Setting the minimum direct gap of W2MoO9 (Cmmm) by means of the biaxial strain in the (001) plane

To find the biaxial strain in the (001) plane that gives W2MoO9 (Cmmm) a minimum direct gap of 0.86 eV within 0.01 eV, I ran a series of PBEsol calculations with VASP 6.6.1. I could run the calculations only at the following settings: -2, -1, 0, +1 and +2 %.

I began at 0 %, which gave 1.00 eV. Too high a value and no indication of direction led to a second run, at +1 %, which yielded 0.93 eV.

From a straight line through the previous two runs, I estimated about +2.0 %. The nearest setting available was +2 %, where the value came out as 0.86 eV. Since this value lies within the tolerance, no further runs were needed, and the search took three runs in total.